A crystal with a chosen ionisation energy among films with (11-20) faces

The goal here is to find, among 9 films with (11-20) faces, one with an ionisation energy of 5.444 eV, within 0.060 eV. Candidates were calculated one after another with RPBE in Quantum ESPRESSO 7.5. Be aware that the structures were not relaxed with the same method. The relaxation was done earlier with PBEsol.

Previous calculations already provide the band gap for all candidates. They are collected in the table.

\begin{tabular}{lrrr}
\hline
candidate & crystal structure & film & band gap (eV) \\
\hline
AlGaAsN(11-20) & P3m1 & 7.0 Å & 1.00 \\
AlGaPN(11-20) & P3m1 & 3.5 Å & 2.48 \\
Ge3Pb2Te5(11-20) & – & 10 Å, Pb at the surface & 0.22 \\
AlSb(11-20) & wurtzite & 6.5 Å & 0.53 \\
Al2O3(11-20) & R-3 & 7.2 Å & 3.67 \\
GeTe(11-20) & – & 10 Å, Ge at the surface & 0.53 \\
MgZnO2(11-20) & R3m & 9.7 Å & 2.05 \\
InAlSb2(11-20) & P3m1 & 11.2 Å & 0.89 \\
Zn4CdS5(11-20) & R3m & 7.7 Å & 2.51 \\
\hline
\end{tabular}

Earlier results for films with (11-20) faces show that those with a larger band gap mostly have a higher ionisation energy. This guides the choice of the next candidate.

First in line is Al2O3(11-20). Its ionisation energy is 7.100 eV.

Above the target, so the search turns to a smaller band gap. For MgZnO2(11-20), with a band gap of 2.05 eV, the result is 5.369 eV.

The last two results, joined by a straight line, suggest a band gap of about 2.12 eV. The nearest candidate still available is AlGaPN(11-20) at 2.48 eV. It gives 5.484 eV.

This crystal is the one we were looking for, so the search stops here.